I am looking for a crystal among 15 crystals that contain copper whose shear modulus is 77.2 GPa, within 2.0 GPa. Each candidate is calculated in turn with MACE-MPA-0 in MACE. For each candidate, the table below lists the volume per atom from earlier calculations.

| candidate | volume per atom (Å³) |
|---|---|
| CuBr (zinc blende) | 23.722 |
| Ni3Cu (Cu3Au type) | 11.188 |
| BaLiCuO2 (Imma) | 16.431 |
| Fe5Cu3 (I4/mmm) | 11.952 |
| Al4CuAg (I422) | 16.441 |
| Ni4CuAg7Sn4 (Pm) | 16.903 |
| Al7Co4Cu3 (P3m1) | 13.013 |
| Al2CuRh (P2/m) | 13.806 |
| Cu4GeP10 (R3m) | 17.320 |
| ScCuSO (Pmm2) | 14.745 |
| Mn3CuAu2Sn2 (Amm2) | 16.896 |
| CuScO2 (P6_3/mmc) | 13.064 |
| ZnCuO2 (R3m) | 12.075 |
| Co2NiCu2 (R3m) | 11.336 |
| Al6Ni5Cu (Cmmm) | 12.137 |

For crystals that contain copper, those whose volume per atom is larger have mostly had a shear modulus that is lower, according to earlier results. That guides which candidate comes next. The calculation for Cu4GeP10, the first candidate, gives 32.6 GPa. The value falls short, so I move to Ni3Cu, where the volume per atom is smaller (11.188 Å³). It gives 81.4 GPa. A straight line through the last two results puts the target at a volume per atom of about 11.716 Å³. Of those left, Fe5Cu3 comes nearest (11.952 Å³). It gives 57.3 GPa. The last two results, on a straight line, call for a volume per atom near 11.321 Å³. Co2NiCu2 comes closest with 11.336 Å³ and gives 77.6 GPa. This is the crystal that was looked for, so the search ends here.